Which biaxial strain in the (0001) plane gives GaAs (wurtzite) the desired in-plane stress

For GaAs (wurtzite), we search for the biaxial strain in the (0001) plane that gives an in-plane stress of −1.80 GPa within 0.40 GPa. The runs use PBE in the unnamed code. Calculations are available only at -2.4, -1.2, +1.2 and +2.4 %.

The first run, at −2.4 %, gives −3.98 GPa.

The value so far is too low. Since more stretching needs more tensile stress, the next run uses −1.2 %. It gives −1.89 GPa. The tolerance is met, and the search ends here.